For Pt2Si (I4/mmm), the biaxial strain in the (001) plane is varied until the Fermi velocity equals 5.733 ×10⁵ m/s within 0.300 ×10⁵ m/s. Each run uses revPBE in VASP. Runs are possible only at the following settings: -3, -1.5, 0, +1.5 and +3 %.

The first run, at 0 %, gives 10.424 ×10⁵ m/s. The result exceeds the target, and one run gives no direction. The second run, at −1.5 %, yields 10.918 ×10⁵ m/s. The direction was wrong. A run at +3 %, on the opposite side, gives 5.882 ×10⁵ m/s. With this result inside the tolerance of the target, the search is complete.